This search asks which of 11 crystals of space group Cmc2_1 has a minimum direct gap of 1.38 eV to within 0.07 eV. Candidates are calculated one by one with LDA, using SIESTA 5.4.2. All calculations start from structures relaxed with PBEsol.

We already know the mean atomic mass of all candidates. It is listed here.

```
candidate  mean atomic mass (u)
MgZn2Se2S                 57.51
Ge2N2O                    37.85
MgZn2O3                   33.84
YInPb2Se5                112.55
Sr2YInSe5                 85.98
NaSi2N3                   20.20
MgCd2Se2S                 73.19
Ga2InN3                   49.38
Ba2YInSe5                 97.03
Ca2YInSe5                 75.42
MgPb2Se2S                104.78
```

Earlier results for crystals of space group Cmc2_1 show that those with a higher mean atomic mass mostly have a smaller minimum direct gap. This guides the choice of candidates.

The first candidate is Sr2YInSe5, and its minimum direct gap comes out as 1.20 eV. That falls short. A crystal with a lower mean atomic mass is next, namely Ca2YInSe5 at 75.42 u, giving 1.27 eV. A linear estimate from the last two results places the target near a mean atomic mass of 58.83 u. The closest remaining candidate is MgZn2Se2S, with 57.51 u. It gives 2.02 eV. A straight line through the last two results puts the target at a mean atomic mass of about 72.79 u. Of the crystals left, MgCd2Se2S comes nearest, at 73.19 u, and gives 1.36 eV. This crystal is the one we were looking for.